At which pressure does Ru (Pm-3m) attain a density of 11.42 g/cm³, within a tolerance of 0.03 g/cm³? Calculations with PBEsol in the unnamed plane-wave code are used to answer this. Runs can be carried out at -2, -1, 0, 0.3, 0.7, 1.5, 5, 7.5 and 10 GPa only.

The search begins at 0 GPa, where the result is 11.00 g/cm³.

The present value is too low. As pressure raises the density, the appropriate next setting is 0.3 GPa. The calculation at this setting gives 11.01 g/cm³.

From the last two points, a linear estimate puts the target at roughly 12.60 GPa. Using 10 GPa, the nearest available setting, the calculation gives 11.42 g/cm³.

As this lies within the tolerance, the search terminates here.